At which strain along [111] under uniaxial stress does the mean nearest-neighbour distance of EuO (rock salt) reach 2.563 Å, within 0.001 Å? We answer this with calculations using LAK in VASP 6.6.1. Runs can be done at -1, -0.5, 0, +0.5 and +1 %, and at no other setting.

The first run, at 0 %, gives 2.559 Å. The next run uses +1 % and gives 2.564 Å. This choice follows from two facts: the value so far is too low, and stretching a crystal usually moves its atoms apart. No further runs are needed, because this value is within the tolerance. In total, the search took two runs. Interpolated between the runs, the setting that gives exactly 2.563 Å is about +0.800 %.